### Identifying a candidate with the required band gap among crystals of space group C2/m that contain oxygen

Using the unnamed code with HSE06, the band gap is calculated for candidates from 9 crystals of space group C2/m that contain oxygen, one at a time, until one reaches 2.750 eV within 0.100 eV.

Earlier calculations give the following values of formation energy for the candidates.

| candidate | formation energy (eV/atom) |
|---|---|
| MgP2O6 | -2.259 |
| AlGa2Cu3O6 | -1.679 |
| Sc3Ga4InO12 | -2.577 |
| Ba2Sn3O8 | -2.106 |
| La2GaAg3O6 | -1.839 |
| Sc2InCu3O6 | -2.088 |
| Sc2Sn2O7 | -2.483 |
| MgTa2O6 | -2.895 |
| Y2ScCu3O6 | -2.532 |

Previous results show a tendency, within crystals of space group C2/m that contain oxygen, for a higher formation energy to go with a smaller band gap. This informs the order in which candidates are examined. The search starts with Sc2Sn2O7, which gives 4.715 eV. With the value above the target, a candidate with a higher formation energy is needed, and La2GaAg3O6 (-1.839 eV/atom) gives 3.217 eV. Since the result is above the target, AlGa2Cu3O6 is chosen next for its higher formation energy of -1.679 eV/atom. Its result is 2.804 eV. This is the crystal that was sought, and the search ends here.